At which strain along [010] under uniaxial stress does the uniaxial stress of CoGe2 (Cmce) equal -1.7 GPa, within 0.2 GPa? PET-MAD-S 1.6 calculations in UPET 0.3.1 are used to answer this. Runs are available at -1, -0.5, +0.5 and +1 % and at no intermediate or further settings.

At -1 %, the first calculation gives -2.0 GPa. Because more stretching needs more tensile stress, a value that is too low indicates which side to search. The next setting was -0.5 %, and the result was -1.1 GPa. Neither -1 % nor -0.5 % gives a result within the tolerance, although -1.7 GPa lies between the two, and no setting lies between them. Of the two, -1 % is closer, with -2.0 GPa. A linear estimate puts the target at about -0.83 %.